We look for a crystal with a mean nearest-neighbour distance of 2.4080 Å, within 0.0300 Å, among 10 crystals that contain aluminium. Candidates are calculated one at a time with PBEsol, using VASP 6.6.1.

The table below lists the mean atomic mass of each candidate, which is already known.

```
candidate      structure  mean atomic mass (u)
AlNiRu              Cmcm                    62
Al3BiAs2            Imm2                    73
GaAlP2                Pm                    40
Al6C3N2             R-3m                    21
Al5GaSbAs3P2          Cm                    51
Al2Ga4SbAs3P2         Cm                    62
AlGaInSbAs2           Pm                    81
Al4InBN6              Cm                    26
ZnAlW2            P4/mmm                   115
Al3Rh              P-6m2                    46
```

Since earlier results for crystals that contain aluminium mostly pair a higher mean atomic mass with a larger mean nearest-neighbour distance, the mean atomic mass of each candidate serves as a guide to its mean nearest-neighbour distance.

Starting with AlGaInSbAs2, the calculated mean nearest-neighbour distance is 2.5260 Å. That is too high. A candidate with a lower mean atomic mass is needed, so Al3BiAs2 (73 u) comes next and gives 2.5036 Å. From the last two results, a straight line reaches the target at a mean atomic mass of roughly 39 u. The remaining candidate closest to this is GaAlP2, at 40 u, and it gives 2.3601 Å. A straight line through the last two results puts the target at a mean atomic mass of about 51 u. Of the candidates left, Al5GaSbAs3P2 comes nearest, at 51 u, and it gives 2.4250 Å. The result lies within the tolerance, which makes this the crystal the search set out to find.